At which share of S replaced by Se does the lattice parameter a of PtSnS4 (single layer) reach 3.6643 Å, within 0.0080 Å? We answer this with LDA calculations in VASP 6.6.1. For this question, the workflow performs runs at 0, 25, 62.5, 87.5 and 100 % and at no intermediate setting.

At 25 %, the first calculation yields 3.6067 Å.

Too low, and with only one run the right direction is unclear, so we probe 62.5 %, which returns 3.6662 Å.

This value falls within the tolerance, and the search concludes.